Locating the strain along [001] under uniaxial stress that yields the required uniaxial stress in MgO (rock salt)

At which strain along [001] under uniaxial stress does the uniaxial stress of MgO (rock salt) come to 3.7 GPa, within 0.4 GPa? Calculations with rev-vdW-DF2, run in CP2K, are used to find out. Runs can be carried out at -1.6, -0.8, +0.8 and +1.6 %, and nowhere in between.

The search begins at +0.8 %, which gives 1.9 GPa. At this stage the result is too low. It is known that more stretching needs more tensile stress, so the search moved to +1.6 %, which gave 3.6 GPa. This lies within the tolerance, so the search ends here.